**Volume per atom of AlGa5N6 (Cm) as a function of strain along [010] under uniaxial stress**

This search seeks the strain along [010] under uniaxial stress at which the volume per atom of AlGa5N6 (Cm) equals 11.50 Å³ within 0.01 Å³, computed with PBE in VASP. Calculations are available only at -3.6, -2.4, -1.2 and 0 %.

A first calculation at 0 % yields 11.57 Å³.

With the value too high, the next step follows from physics: stretching a crystal usually gives it more volume. Hence -1.2 %, giving 11.50 Å³. This is within tolerance of the target, and no further runs are needed.